Progress on finding the biaxial strain in the (001) plane that gives CaCO3 (Pnma) the wanted in-plane stress

We have been determining, by calculation with r2SCAN in VASP, which biaxial strain in the (001) plane gives CaCO3 (Pnma) an in-plane stress of 0.663 GPa to within 0.100 GPa. The set of settings we were able to run comprises -1.6, -0.8, +0.8 and +1.6 % and nothing else.

The search opened with a run at −1.6 %, which gave −1.397 GPa. The value obtained so far was too low, and since more stretching needs more tensile stress, the search moved to +0.8 %, which gave 0.709 GPa. That is close enough to the target of 0.663 GPa, and no further runs were needed. By interpolation between the runs, exactly 0.663 GPa corresponds to a setting of about +0.748 %.